**Matching a required density within a set of crystals of space group P4/mmm**

Let us find, among 11 crystals of space group P4/mmm, one whose density is 3.28 g/cm³ within 0.40 g/cm³. We calculate the candidates one by one with r2SCAN in the unnamed code.

We already know the mean atomic mass of every candidate, as listed below.

```
candidate    mean atomic mass (u)
CaMgTi2P4                   35.50
ZrSnPb2O6                   72.03
ZrHfCO                      74.43
NiSiGe                      53.14
PtMo                       145.52
Hf2CuPt                    153.90
Sr2HfTaO6                   63.07
Ba4Zr3SnO12                 56.68
Sr3Zr2RuO9                  46.02
TiSnPb2O6                   67.70
Fe4Co3Rh                    62.89
```

For crystals of space group P4/mmm, earlier results show the mean atomic mass and the density mostly rising together, so a higher mean atomic mass suggests a higher density. That guides our choice.

We start with NiSiGe, which gives 6.23 g/cm³. Since the result exceeds the target, the next candidate has a lower mean atomic mass. This is CaMgTi2P4 (35.50 u), which gives 3.28 g/cm³. So this crystal is the one we were looking for.